Among 8 crystals of space group P-6m2, one with a Fermi velocity of 4.5 ×10⁵ m/s, within 0.2 ×10⁵ m/s, was sought. The Fermi velocity was calculated for one candidate at a time with GPAW 26.7.0 at the SCAN level.

Values of volume per atom from earlier calculations are collected below for all candidates.

| candidate | volume per atom (Å³) |
|---|---|
| VRuGe | 13.8 |
| NbRuGe | 15.2 |
| TaRuGe | 15.0 |
| ZrMoN2 | 11.0 |
| AlAu2Sn | 20.1 |
| TiMoN2 | 9.8 |
| HfMoN2 | 10.8 |
| RuMoGe | 14.3 |

In earlier results for crystals of space group P-6m2, candidates with a larger volume per atom mostly showed a higher Fermi velocity as well. The search is directed accordingly.

The search was started with AlAu2Sn. Its Fermi velocity was found to be 11.4 ×10⁵ m/s. A result above the target was obtained, so VRuGe was selected, having a smaller volume per atom of 13.8 Å³. The calculation gave 4.4 ×10⁵ m/s. The target of 4.5 ×10⁵ m/s is thus met within the tolerance, and the search is concluded after two runs.